At which share of Al replaced by In does the density of YAlN2 (P3m1) reach 4.10 g/cm³, within 0.07 g/cm³? Calculations with SevenNet-0 in SevenNet are used to find out. The available settings are limited to 0, 33.3, 66.7 and 100 %.

The search opens with a run at 66.7 %. The result is 5.10 g/cm³. Since the result is above the target and one run cannot show the way, the next run is at 0 %. It comes out at 4.08 g/cm³.

The run at 0 % gives 4.08 g/cm³ and meets the target. The search took two runs in total. Interpolated between the runs, the precise target of 4.10 g/cm³ corresponds to about 1.3 %.